### Searching crystals that contain chlorine for a target density

We now ask which of 14 crystals that contain chlorine has a density of 3.53 g/cm³, within 0.07 g/cm³, calculating the density for one candidate at a time with PBEsol in VASP. The table below lists the mean atomic mass of every candidate, which is known in advance.

```json
[
  {"candidate": "MnIn2CdCl6 (R3)", "mean atomic mass (u)": 60.97},
  {"candidate": "Y3CCl5 (P-62m)", "mean atomic mass (u)": 50.66},
  {"candidate": "Rb3Ca2Cl7 (I4/mmm)", "mean atomic mass (u)": 48.73},
  {"candidate": "K2AgBiCl6 (Fm-3m)", "mean atomic mass (u)": 60.77},
  {"candidate": "K2Na2AsCl (Pmn2_1)", "mean atomic mass (u)": 39.09},
  {"candidate": "RbKWCl6 (F-43m)", "mean atomic mass (u)": 57.90},
  {"candidate": "Ba3SrCl8 (Pm-3m)", "mean atomic mass (u)": 65.27},
  {"candidate": "LaNdCl6 (P-6)", "mean atomic mass (u)": 61.98},
  {"candidate": "Na4ICl3 (Pm-3m)", "mean atomic mass (u)": 40.65},
  {"candidate": "Na2MgCl4 (Pbam)", "mean atomic mass (u)": 30.30},
  {"candidate": "GaAuNCl (R3m)", "mean atomic mass (u)": 79.04},
  {"candidate": "SrBrCl (Cmmm)", "mean atomic mass (u)": 67.66},
  {"candidate": "Cs2SnBr2Cl4 (I4/mmm)", "mean atomic mass (u)": 76.24},
  {"candidate": "Cs4Li2GaInCl12 (I4/mmm)", "mean atomic mass (u)": 57.77}
]
```

For crystals that contain chlorine, earlier results suggest that the mean atomic mass and the density tend to rise together: a higher mean atomic mass mostly comes with a higher density. This helps us choose among the candidates.

Our first choice is RbKWCl6, for which we obtain 3.72 g/cm³.

This is too high, so a crystal with a lower mean atomic mass is chosen next: Cs4Li2GaInCl12, with a mean atomic mass of 57.77 u. It gives 3.55 g/cm³.

Since this is within the tolerance of the target, this crystal is the one we were looking for.